This section follows a search for the pressure that gives BePbF4 (Pnma) a density of 5.842 g/cm³, within 0.030 g/cm³, the density being calculated with rev-vdW-DF2 in Quantum ESPRESSO. At our disposal are runs at the settings 0, 0.5, 1 and 2 GPa and at no others, and it is within this set that the answer has to be found.

Starting at 0 GPa, one obtains 5.532 g/cm³.

It is known that pressure raises the density. With the current value too low, this fixes the side on which the search must continue, and the run with 1 GPa returned 5.822 g/cm³.

This lies within the tolerance, and the search ends here.